### Screening crystals that contain lead for a target longitudinal speed of sound

Among 14 crystals that contain lead, which one has a longitudinal speed of sound of 6.11 km/s? The tolerance is 0.10 km/s. Candidates are calculated one after another with r2SCAN in the unnamed plane-wave code. The candidates and their volumes per atom, known from earlier calculations, are shown in the table below.

```
candidate                  volume per atom (Å³)
PbS (rock salt)                          26.655
Sn3PbSe3S (P4/mmm)                       27.118
Cs2GePbI6 (Fm-3m)                        46.179
ZrTiPb2O6 (P4mm)                         13.692
SiGePb2O8 (Cmm2)                         11.047
AuPb (NiAs type)                         25.497
CdCu2PbTeS3 (Cm)                         24.133
ZrTiPb2O6 (R3m)                          13.524
NbPbO3 (cubic perovskite)                13.370
Pb4SeS3 (Pm-3m)                          27.445
CdPbAs2 (I-42d)                          29.993
CdPbS2 (C2/m)                            23.462
SiPb (NiAs type)                         25.083
Pb3Te2S (P-3m1)                          31.903
```

Earlier results for crystals that contain lead show that those with a larger volume per atom mostly have a lower longitudinal speed of sound. This trend guides the choice of candidates.

The calculation for Pb3Te2S comes first. It yields 3.24 km/s. The target is higher than this result. A candidate with a smaller volume per atom is therefore chosen. SiGePb2O8, at 11.047 Å³, gives 6.18 km/s. This matches the target of 6.11 km/s within the tolerance. It is the crystal that was sought.